## A search among crystals of space group Pm for a chosen band gap

Which of 10 crystals of space group Pm has a band gap of 3.139 eV, within 0.100 eV? We calculate the band gap with vdW-DF-cx in VASP, one candidate at a time. The atomic positions and cell shapes had already been relaxed with PBEsol, not with the method used for these calculations. We already have the mean atomic mass for each crystal, as follows.

| candidate | mean atomic mass (u) |
|---|---|
| MgCd3Te2Se2 | 97 |
| Si8GeSnC10 | 27 |
| Si2Pb9C5 | 124 |
| Ta2NbPC2 | 85 |
| V2CoPtSi4 | 59 |
| Pd2Pt2Si3Ge | 95 |
| Na2PNO6 | 19 |
| CoPd2PtSi4 | 72 |
| K2PNO6 | 22 |
| MgCd3Se2S2 | 73 |

For crystals of space group Pm, earlier results suggest that the band gap is mostly smaller where the mean atomic mass is higher. We use this as a guide.

Si2Pb9C5 is the first candidate. Its result is 0.000 eV.

Because the last result is too low, the next choice is Si8GeSnC10, a crystal with a lower mean atomic mass (27 u). It gives 0.993 eV.

The result is too low. Going to a lower mean atomic mass leads us to Na2PNO6 (mean atomic mass 19 u), with a result of 3.144 eV.

The result is within the tolerance, so this is the crystal we were looking for.